I looked for one of 14 films with (100) faces with a work function of 4.830 eV within 0.050 eV, calculating the candidates one by one with LDA in GPAW. The candidates' mean nearest-neighbour distances, from calculations done earlier, are set out in this table:

| candidate | crystal structure | film | mean nearest-neighbour distance (Å) |
|---|---|---|---|
| ZrSiS(100) | P4/nmm | 8.8 Å | 2.530 |
| Nb2W2Mo(100) | C2/m | 12.9 Å | 2.620 |
| Nb2AsP(100) | Imm2 | 5.0 Å | 2.454 |
| MoSiGe(100) | Pmn2_1 | 5.0 Å | 2.485 |
| Si2GeC(100) | Pmn2_1 | 5.0 Å | 1.987 |
| Al4CuPt(100) | I422 | 12.1 Å | 2.489 |
| TaNb2W3(100) | – | 10 Å, Ta at the surface | 2.668 |
| NiPtGe2(100) | Pmn2_1 | 7.1 Å | 2.359 |
| PtGe(100) | Pnma | 11.4 Å | 2.460 |
| ZrHfAs4(100) | Pmn2_1 | 3.6 Å | 2.538 |
| HfTiSi3Ge(100) | C2 | 8.6 Å | 2.518 |
| SrCaSi2(100) | – | 9 Å, Ca at the surface | 2.746 |
| BeGaAgS3(100) | P-1 | 4.9 Å | 2.177 |
| NbAs2(100) | C2/m | 4.0 Å | 2.523 |

Earlier results for films with (100) faces show that those with a larger mean nearest-neighbour distance mostly have a smaller work function, and I used that to guide the choice.

The search began with SrCaSi2(100), giving 3.596 eV. Since the result is below the target, I picked NiPtGe2(100), whose mean nearest-neighbour distance is smaller, at 2.359 Å. It came out at 4.960 eV. Fitting a straight line to the last two results gives a mean nearest-neighbour distance of 2.396 Å or so for the target. Among the rest, Nb2AsP(100) is closest at 2.454 Å, and its value came to 4.794 eV. This crystal fits the target, so no further candidates needed checking.